Search among crystals that contain calcium for a given shear modulus

Out of 15 crystals that contain calcium, I want one whose shear modulus comes to 68.6 GPa within 2.0 GPa. The calculations use MACE-MPA-0 in MACE, and I do them for one candidate at a time.

The table below lists the formation energy of each candidate from earlier calculations.

| candidate | formation energy (eV/atom) |
|---|---|
| Sr3CaMg8 (P3m1) | −0.1023 |
| Ba4CaSn5O15 (P4/mmm) | −2.3092 |
| CaNb2PbO6 (P4/mmm) | −2.4554 |
| Ca2HfRuO6 (C2/m) | −2.7285 |
| Ca3ZnO4 (Cmmm) | −2.6373 |
| SrCaAg4O4 (C2) | −1.2651 |
| SrCaZn5Ni5 (Cmm2) | −0.2342 |
| Ca2YInSe5 (Cmc2_1) | −1.5239 |
| CaZnO2 (P-6m2) | −2.1705 |
| CaSc2SnO6 (R3) | −3.0137 |
| Ba3CaAs2O (P4/mmm) | −1.3202 |
| SrCaZnN2 (Cmcm) | −0.6569 |
| CaCdAsBr (P-6m2) | −0.9683 |
| Ca2Mg4Bi3As (Cm) | −0.6185 |
| CaPbO2 (Pmma) | −2.0359 |

Earlier results for crystals that contain calcium show that those with a higher formation energy mostly have a lower shear modulus. This relation guides the choice among the candidates.

1. The first calculation, for CaNb2PbO6, gives a shear modulus of 50.7 GPa.
2. Below the target, so next comes CaSc2SnO6, whose formation energy is lower at −3.0137 eV/atom. It gives 68.8 GPa.

That matches the target of 68.6 GPa, and the search ends after two runs.